Using TASK in GPAW 26.7.0, we calculate the minimum direct gap of 12 crystals that contain cadmium one at a time until one reaches 1.779 eV, within 0.100 eV. The geometries were taken from an earlier relaxation with r2SCAN, a method different from the one used here.

For each candidate, the mean atomic mass is known in advance, as the following table shows.

```
candidate    structure  mean atomic mass (u)
MgCdGeSnO6          R3                  42.4
Cd2Hg2Te3Se       P3m1                 136.0
Cd4TeSe2S           Cm                  95.9
HgCdTe2         Pmc2_1                 142.1
Zn3CdTe4          Pmm2                 102.4
Cd2SiGeN4          I-4                  47.7
Cd2Pb2Te3Se       P3m1                 137.6
CdP2            P2_1/c                  58.1
Cd4Te3Se         P-43m                 113.9
MgCdO2            Pmmn                  42.2
BeCdSeS           Pmm2                  58.1
ZnCd3O4           Cmmm                  58.3
```

To decide which candidate to try, we rely on earlier results for crystals that contain cadmium, in which those with a higher mean atomic mass mostly have a smaller minimum direct gap.

Zn3CdTe4 is calculated first, and its minimum direct gap is 2.320 eV. That is too high, so the next candidate should have a higher mean atomic mass: Cd4Te3Se, with 113.9 u, which gives 1.805 eV. This crystal satisfies the target of 1.779 eV, which ends the search.